The goal is a lattice parameter c of 6.162 Å for Cd4Te2SeS (Pmm2), within 0.020 Å, by adjusting the share of Cd replaced by Zn. The runs below were done with PBE in CP2K. Only the following settings can be run: 0, 25, 50, 75 and 100 %.

At 25 % the result is 6.260 Å. The value is above the target. With only one point the direction is unknown, so I tried 75 % next, which gives 6.028 Å. The linear estimate from the last two runs is about 46 %. The nearest setting I can use is 50 %, and it gives 6.167 Å. This result is close enough to 6.162 Å, and the search ends after three runs.